The task is to find the pressure that brings the band gap of Rb3Na2Br5 (I4/mmm) to 3.98 eV, within 0.03 eV, using PBEsol in Quantum ESPRESSO. Before any of these calculations, the crystal structures had been relaxed with PBE, which is another method. The runs available to us cover 0, 2, 4, 6 and 8 GPa, and nothing in between.

The first run, at 0 GPa, gives 3.70 eV.

Look at where we started: an end of the range, and the value was already too low. Only one direction is left, so we go to 2 GPa, which gives 3.92 eV.

We moved toward the target but fell short. Continuing in the same direction to 4 GPa gives 4.07 eV.

Between 2 GPa and 4 GPa the result crosses 3.98 eV, but those are neighbouring settings and neither lands within the tolerance. We stop here. The best we have is 2 GPa, giving 3.92 eV, and a linear estimate puts the crossing at about 2.8 GPa.

Below is every run from the steps above, kept in the order they happened.

| pressure (GPa) | band gap (eV) |
|---|---|
| 0 | 3.70 |
| 2 | 3.92 |
| 4 | 4.07 |